Which biaxial strain in the (0001) plane brings the volume per atom of Ge2BiSbTe5 (R3m) to 29.47 Å³ within 0.05 Å³? Runs with LDA in CP2K answer this. We can only run the calculations at -1.6, -0.8, 0, +0.8 and +1.6 %.

First run: 0 %, giving 29.77 Å³. The current value is too high, and stretching a crystal usually gives it more volume. We therefore try -1.6 % and get 29.21 Å³.

The linear estimate is about -0.86 %. We use -0.8 %, the nearest setting, and obtain 29.49 Å³. This is within the tolerance, so the search ends.